Finding the strain along [010] under uniaxial stress that gives ZnCdSeS (Pm) a chosen minimum direct gap

At which strain along [010] under uniaxial stress does the minimum direct gap of ZnCdSeS (Pm) reach 1.445 eV, within 0.002 eV? Calculations with r2SCAN in GPAW 26.7.0 answer this. Calculations are available only at the following settings: -2, -1, 0, +1 and +2 %.

The search begins at -2 %, where the result is 1.321 eV.

Since the first run already sat at one end of the range of settings and its value was too low, the remaining candidates all lie on one side of it. Of these, -1 % comes next, and it gives 1.366 eV.

A linear estimate from the last two runs puts the target at about +0.8 %. The nearest setting we can use is +1 %, and it gives 1.439 eV.

Since the last step helped but did not go far enough, the next run is at +2 %. It gives 1.444 eV.

This lies close enough to the target, and we stop here.